**Dependence of the minimum direct gap of Si (diamond) on thickness of a hydrogen-capped film with (001) faces**

For Si (diamond), we seek the thickness of a hydrogen-capped film with (001) faces giving a minimum direct gap of 0.92 eV, with a tolerance of 0.05 eV, from PBE calculations carried out in GPAW. Calculations are available only at 5.5, 9.6, 13.7 and 17.8 Å.

The calculation at 5.5 Å, the starting point, gives 2.04 eV. At the extreme setting the first result was too high, which leaves settings on one side only. The next run, at 13.7 Å, gave 1.04 eV. The direction was correct but the step too small. The run at 17.8 Å, beyond the last one, yields 0.92 eV. The result meets the target of 0.92 eV within the tolerance, ending the search after three runs.